For 10 crystals that contain selenium, the effective electron mass is calculated with r2SCAN+D3(BJ) in GPAW, candidate by candidate, until one reaches 0.90 mₑ within 0.02 mₑ. For each candidate, the minimum direct gap is already known from earlier calculations:

| candidate | structure | minimum direct gap (eV) |
|---|---|---|
| Al2Ga6TeSe7 | P3m1 | 1.105 |
| HSe | P4_12_12 | 2.990 |
| Sn3Se5S | Cm | 0.998 |
| MoSe2 | R3m | 1.547 |
| Mo2TeSe2S | Cm | 0.771 |
| Sb4Se3S3 | Pm | 1.196 |
| Mo2SeS3 | Pm | 1.610 |
| BiSb3Te2Se4 | Pm | 0.671 |
| Sb4Te4SeS | Cm | 0.565 |
| WMoSe2S2 | P-6m2 | 0.648 |

Earlier results for crystals that contain selenium show that those with a larger minimum direct gap mostly have a larger effective electron mass. The search uses this to choose the next candidate. The first run, for Sb4Te4SeS, yields an effective electron mass of 0.14 mₑ. The result lies below the target. Next is HSe, whose minimum direct gap of 2.990 eV is larger, and the calculation gives 0.89 mₑ. This crystal is the one that was looked for, and the search ends after two runs.